# Net spin moment per atom among crystals of four elements

The question addressed here is which of 14 crystals of four elements has a net spin moment per atom of 0.98 μB, within 0.05 μB. The net spin moment per atom is calculated for one candidate at a time with optB88-vdW in VASP 6.6.1. The crystal structures used in these calculations had previously been relaxed with PBEsol.

The table below lists the density of states near the Fermi level of every candidate, taken from earlier calculations.

```
candidate    structure  DOS within 0.2 eV of the Fermi level (states/eV per atom)
MnFe2Pd5Pt2       P4mm                                                      1.040
Fe4CoNiPt2          Cm                                                      0.882
Fe2CoNi4Pd        Pmmm                                                      0.678
MnCo3Si3Pb          R3                                                      0.577
BaNbMnAs2        I-4m2                                                      0.493
Mn4AlGaC2        P-6m2                                                      0.634
MgMn2Ni4Si        R-3m                                                      0.662
LaYV2O6          P-3m1                                                      0.457
MnFe2Co5Pt2       P4mm                                                      1.005
MnRhB2P2            Pm                                                      0.384
Mn2Ni4HgSi        R-3m                                                      0.626
TaMnSi2Pb2        C2/m                                                      0.613
BaNbMnBi2        I-4m2                                                      0.520
NbMnSi2Pb2        C2/m                                                      0.632
```

For crystals of four elements, the density of states near the Fermi level and the net spin moment per atom have been found to rise together in most cases, which informs the selection of the next candidate.

The first calculation concerns Fe4CoNiPt2 and yields a net spin moment per atom of 1.67 μB.

As the result is too high, TaMnSi2Pb2 is chosen next, its density of states near the Fermi level of 0.613 states/eV per atom being lower. It produces 0.54 μB.

A linear estimate from the last two results puts the target near a density of states near the Fermi level of 0.718 states/eV per atom. Of the candidates still available, Fe2CoNi4Pd, at 0.678 states/eV per atom, is closest, and its calculation yields 1.26 μB.

Joining the last two results by a straight line indicates a density of states near the Fermi level of roughly 0.653 states/eV per atom for the target. The nearest remaining candidate is MgMn2Ni4Si (0.662 states/eV per atom), which gives 0.98 μB.

With this value the search is complete, as this crystal meets the requirement.